### Finding the thickness of a film with (001) faces that gives CaSO4 (Cmcm) a target minimum direct gap

At which thickness of a film with (001) faces does CaSO4 (Cmcm) attain a minimum direct gap of 5.53 eV, within 0.03 eV? PBEsol calculations in GPAW address this. The accessible settings are limited to 3.5, 7, 10.5 and 14 Å.

The first run, at 10.5 Å, gives 6.18 eV. Above target after one run, the search continues at 14 Å, with a result of 6.22 eV.

The last step went the wrong way, so 3.5 Å, on the other side, is next. It gives 5.53 eV. This lies within the tolerance of the target, so the search ends after three runs.